**Tuning the volume per atom of LiSbO2 (P3m1) through the pressure**

To find the pressure for which the volume per atom of LiSbO2 (P3m1) equals 14.795 Å³ within 0.050 Å³, we run a series of PBE+D3(BJ) calculations in VASP 6.6.1. The calculations are limited to a fixed set of settings, namely 0, 1, 2 and 4 GPa.

Our first run is at 4 GPa and gives 13.859 Å³. It is well established that pressure lowers the volume per atom. With the current value too low, the sensible next choice is 2 GPa, and it yields 14.306 Å³.

A straight line through the last two runs reaches the target at about -0.2 GPa. The nearest available setting is 0 GPa, which gives 14.803 Å³. The result falls within the tolerance, which completes the search in three runs.